Among 10 crystals of space group Fd-3m that contain oxygen, which one has a lattice parameter a equal to 10.306 Å, to within 0.090 Å? We answer this by calculating the lattice parameter a of candidates in turn, using PBEsol in GPAW.

For every candidate the mean atomic mass is known beforehand, as listed here.

```
candidate,mean atomic mass (u)
LiTe2O6,39.79
CsW2O6,66.29
KFeO2,31.74
Fe3O4,33.08
Al2Si2O7,20.19
Pb2Bi2O7,85.85
Si2Bi2O7,53.28
Zn3O4,37.16
Ge2Bi2O7,61.38
Sn2Bi2O7,69.76
```

For crystals of space group Fd-3m that contain oxygen, earlier results indicate that the lattice parameter a is mostly larger where the mean atomic mass is higher. We let this steer the search. The search opens with Pb2Bi2O7, which gives 10.877 Å. Since the value is too high, we choose Sn2Bi2O7, with a lower mean atomic mass of 69.76 u, and obtain 10.612 Å. From a linear estimate, a mean atomic mass of about 51.18 u should hit the target. Of the remaining crystals, Si2Bi2O7 is closest at 53.28 u, and its result is 9.889 Å. The straight line through the last pair of results reaches the target at a mean atomic mass of about 62.79 u. We therefore take Ge2Bi2O7, whose mean atomic mass is 61.38 u, and find 10.175 Å. A linear estimate from the last two results points to a mean atomic mass of roughly 65.09 u. Among those not yet tried, CsW2O6 lies nearest with 66.29 u, and we obtain 10.328 Å. This is the crystal we were looking for, so the search ends here.